## Volume per atom of InAgTeS (I2_12_12_1) as a function of strain along [100] under uniaxial stress

Target: a volume per atom of 28.35 Å³ (tolerance 0.01 Å³) for InAgTeS (I2_12_12_1), adjusted through the strain along [100] under uniaxial stress. Method: PET-MAD-S 1.6+D3(BJ), UPET. Calculations are available only at -2, -1, 0, +1 and +2 %.

The initial calculation at 0 % yields 28.24 Å³. The value obtained so far is too low, and stretching a crystal usually gives it more volume. The search therefore moved to +1 %, where the result is 28.30 Å³. A linear estimate based on the last two runs gives about +1.8 %. Of the available settings, +2 % is closest. It yields 28.35 Å³. This meets the target within the tolerance, so the search terminates.